**A worked search: elastic constant C11 across crystals of space group R-3m that contain zirconium**

Our question: which of 10 crystals of space group R-3m that contain zirconium has an elastic constant C11 of 50.4 GPa, within 10.0 GPa? We calculate the elastic constant C11 for one candidate at a time, with PET-OMat-S in UPET 0.3.1. Before we start, here is the formation energy of each candidate, taken from earlier calculations.

| candidate | formation energy (eV/atom) |
|---|---|
| Zr2Hf3N5 | -1.814 |
| Li5Zr2 | 0.355 |
| Zr2BC | -0.660 |
| Zr4VN5 | -1.627 |
| ZrSn3S8 | -0.626 |
| Zr3Hf3N8 | -1.675 |
| ZrNb4N5 | -1.092 |
| Zr2Si3GeN8 | -0.793 |
| Zr2Hf2NbN5 | -1.657 |
| ZrTaW2Mo4 | -0.077 |

For crystals of space group R-3m that contain zirconium, past results show a trend. When the formation energy is higher, the elastic constant C11 is mostly lower. We let this guide the search. We start with Zr2BC. The result is 307.8 GPa. Too high, so the next pick has a higher formation energy. That is Li5Zr2, at 0.355 eV/atom, and it comes out at 48.3 GPa. This crystal meets the target, 50.4 GPa, and we stop after two runs.